We seek the biaxial strain in the (110) plane at which CaB6 (Pm-3m) has a volume per atom of 10.35 Å³ (tolerance 0.02 Å³). The volume per atom is calculated with r2SCAN+rVV10, using the unnamed plane-wave code. We may carry out runs at 0, +0.8, +1.6 and +2.4 % and at no intermediate or additional settings.

A first calculation at +1.6 % yields 10.28 Å³.

So far the result is too low, and stretching a crystal usually gives it more volume. This points to +2.4 %, where we obtain 10.39 Å³. The search ends without a match. Settings +1.6 % and +2.4 % sit next to each other and bracket 10.35 Å³, but both miss the tolerance. Of the two, +2.4 % comes closest with 10.39 Å³. Interpolating linearly gives an estimate of about +2.11 % for the target.